At which pressure does the density of TaNb3N4 (R-3m) reach 10.27 g/cm³, within 0.01 g/cm³? We answer this with calculations using PBEsol in the unnamed plane-wave code. For this question, the runs are limited to 0, 2.5, 5 and 7.5 GPa. Other settings cannot be computed here.

At 0 GPa, the first calculation gives 10.19 g/cm³.

The value so far is too low. Since pressure raises the density, the next run uses 2.5 GPa, and it gives 10.27 g/cm³.

This result is within the tolerance, and we are done after two runs.